Calculations with PET-OMAD-S in UPET are used to locate the pressure at which the mean nearest-neighbour distance of Nb2C (CdI2 type) equals 2.1735 Å to within 0.0010 Å. Runs are available only at 0, 3, 6 and 12 GPa.

We begin at 0 GPa and obtain 2.1817 Å. The last result is too high. Given that pressure usually brings the atoms closer together, the search continues with 3 GPa. The result there is 2.1740 Å. This meets the target of 2.1735 Å within the allowed deviation. No further runs are needed.